**Density across crystals of the Cu3Au type**

Goal: find, among 11 crystals of the Cu3Au type, a crystal whose density is 9.39 g/cm³ within 0.20 g/cm³. Calculations use PBE in VASP, one candidate at a time.

Already available for every candidate is the mean atomic mass, listed here.

```
candidate	mean atomic mass (u)
ZnH3	17.1
Ni3I	75.7
KSb3	101.1
GeSe3	77.4
HgOs3	192.8
TmH3	43.0
CaZr3	78.4
CuP3	39.1
Ga3S	60.3
Rh3B	79.9
BeSi3	23.3
```

Within crystals of the Cu3Au type, earlier results mostly pair a higher mean atomic mass with a higher density. The selection follows this. A first calculation on CaZr3 returns 5.17 g/cm³. Since this falls short, a candidate with a higher mean atomic mass is chosen: KSb3 (101.1 u), which returns 5.76 g/cm³. Below target, so the next pick is HgOs3, whose mean atomic mass, 192.8 u, is higher. Result: 20.34 g/cm³. Ending the search at this point. The runs made so far, read together with the search rule, place the mean atomic mass of the wanted crystal between 101.1 u and 192.8 u. No candidate left untried has a mean atomic mass in that interval. The nearest we came was KSb3's value of 5.76 g/cm³.